## Choosing one of the crystals that contain sodium by its bulk modulus

In this part I wanted to find out which of 12 crystals that contain sodium has a bulk modulus of 152.90 GPa, within 5.00 GPa. I calculated the bulk modulus for one candidate at a time with SevenNet-0 in SevenNet. I started from earlier calculations of the formation energy, which I collected for all candidates in this table:

| candidate | structure | formation energy (eV/atom) |
|---|---|---|
| Na2CuGe2O6 | P2_1/c | -1.563 |
| Na2Li2TeSe | R3m | -1.022 |
| K2Na3CuSb2 | R3m | -0.377 |
| Na2Sn2O3 | R-3m | -1.382 |
| NaAgS | Pnma | -0.541 |
| CsNaF2 | R-3m | -2.550 |
| NaLi4Ag3S4 | P-43m | -0.790 |
| Na4TaO4 | I4/m | -1.820 |
| Na3Ta2AgSb2O12 | R3 | -1.981 |
| NaSc2AgO4 | C2/m | -2.548 |
| NaLiTa2O6 | Pmm2 | -2.678 |
| NaCoCuS2 | P3m1 | -0.490 |

For crystals that contain sodium, earlier results suggest that the bulk modulus is mostly lower when the formation energy is higher. I used this rule to pick candidates.

I began the search with Na2CuGe2O6 and obtained 36.15 GPa.

The value was too low. I therefore picked NaLiTa2O6, with a lower formation energy of -2.678 eV/atom, and got 153.67 GPa.

I took this crystal as the answer, having made two runs.